Using PBE in the unnamed code, we determined the share of Mo replaced by Al required for the lattice parameter a of WMoN2 (Cm) to equal 11.6800 Å within 0.0400 Å. Runs are available at 0, 33.3, 66.7 and 100 % and at no other settings.

The search started at 0 %, where the value obtained was 12.5009 Å. An extreme setting was used for the first run, and its value exceeded the target. The remaining candidates therefore all lay to one side of it. Moving to 66.7 % gave 11.8811 Å. The last two results, joined by a straight line, point to about 88 %. A calculation at the nearest available setting, 100 %, gave 11.6746 Å. With this value inside the tolerance, the search was concluded.